**Looking among crystals of space group P3m1 that contain arsenic for one with a given mean nearest-neighbour distance**

Among 14 crystals of space group P3m1 that contain arsenic, which one reaches a mean nearest-neighbour distance of 2.514 Å, within 0.020 Å? Candidates are calculated one by one with PET-OMAD-S+D3(BJ) in UPET. Below is the mean atomic mass of each candidate, which is known in advance.

```
candidate     mean atomic mass (u)
Ga2InAs3                     79.84
Al2InAs3                     65.59
AlGa2As3                     65.20
Al3As2N                      40.80
AlGaIn4As6                   83.79
Al2Sb4As3P3                  71.56
GaInAsN                      68.37
AlGa2In3AsN5                 54.65
GaInAs2                      83.60
GaIn3As4                     89.23
NaAsTeSe                     76.12
AlGa2As2P                    57.87
Al2GaAs3                     58.08
B3SbAs2                      50.67
```

Going by earlier results for crystals of space group P3m1 that contain arsenic, those with a higher mean atomic mass mostly have a larger mean nearest-neighbour distance. This guides which one to try. First up is GaInAs2, which gives 2.478 Å. Too low. Moving to a higher mean atomic mass, the next candidate is AlGaIn4As6 at 83.79 u, giving 2.520 Å. It falls within the tolerance, so the crystal has been found.